Pressure and the volume per atom of ScAl2InCd2O8 (Pm)

We search for the pressure that brings the volume per atom of ScAl2InCd2O8 (Pm) to 11.08 Å³ within 0.07 Å³, using PBE in the unnamed code. The setup permits calculations at 0, 3, 6 and 12 GPa and at no other settings.

At 3 GPa, the first run yields 12.16 Å³. The current result is too high, and pressure lowers the volume per atom. The search therefore tries 12 GPa next and obtains 11.10 Å³. That result meets the tolerance, and the search ends after two runs.